Question: at which biaxial strain in the (0001) plane does the in-plane stress of Sr3CdIrO6 (R-3c) reach −2.6 GPa, within 0.4 GPa? We answer it with calculations using LDA in the unnamed plane-wave code. The available settings are -1.6, -0.8, +0.8 and +1.6 %. There are no runs at any other setting.

Starting point: +1.6 %, which gives 3.4 GPa. Current value: too high. The physics says that more stretching needs more tensile stress, so the next setting is −0.8 %, and it yields −1.9 GPa. Same direction, one step further: −1.6 %, with −3.9 GPa. No available setting hits −2.6 GPa within the tolerance. The two neighbours −1.6 % and −0.8 % bracket it, and of these −0.8 % is closer, at −1.9 GPa. Linear interpolation between them puts the target at about −1.08 %.